The search covers 13 crystals that contain zinc and looks for a formation energy of -1.686 eV/atom ± 0.100 eV/atom. Each candidate gets its own SevenNet-l3i5 calculation in SevenNet. Each candidate already has a calculated volume per atom. The values are these:

| candidate | structure | volume per atom (Å³) |
|---|---|---|
| ZnAlCu12Bi2 | P-6m2 | 14.4 |
| Ca3ZnO4 | Pm-3m | 13.2 |
| Zn4CdTe2Se3 | R3m | 27.2 |
| MgZn2Cd3O6 | Cm | 14.5 |
| Mg2ZnCdO4 | Pm | 13.4 |
| TiZnSeC | R3m | 19.1 |
| Zn4SiGeO8 | P3m1 | 11.4 |
| Zn6TeSe2S3 | P4/mmm | 19.0 |
| HfZnO3 | R-3 | 11.9 |
| ZnAlInO4 | Imma | 11.5 |
| ZnAu | CsCl type | 16.3 |
| MgZnGe4O10 | Amm2 | 11.1 |
| Zn4Te3S | P-43m | 27.1 |

In crystals that contain zinc, a larger volume per atom usually comes with a higher formation energy, according to earlier results. The search relies on this.

The first calculation treats Zn6TeSe2S3 and yields -0.372 eV/atom.

Since the value is too high, we choose Zn4SiGeO8, whose volume per atom is smaller at 11.4 Å³. Its result is -1.675 eV/atom.

The value falls within the tolerance, which makes this the crystal the search looks for.